# How the mean nearest-neighbour distance of SiGeSn (P3m1) responds to strain along [0001] under uniaxial stress

The aim is to find the strain along [0001] under uniaxial stress at which the mean nearest-neighbour distance of SiGeSn (P3m1) reaches 2.5589 Å, within 0.0020 Å. Calculations with optB88-vdW in VASP 6.6.1 answer this. The set of possible settings was limited to -2.4, -1.2, 0, +1.2 and +2.4 %.

The starting point is 0 %. It gives 2.5670 Å.

The value obtained so far is too high. Since stretching a crystal usually moves its atoms apart, the search moves to −1.2 %. This run gives 2.5577 Å.

The tolerance is met, and the search stops after two runs.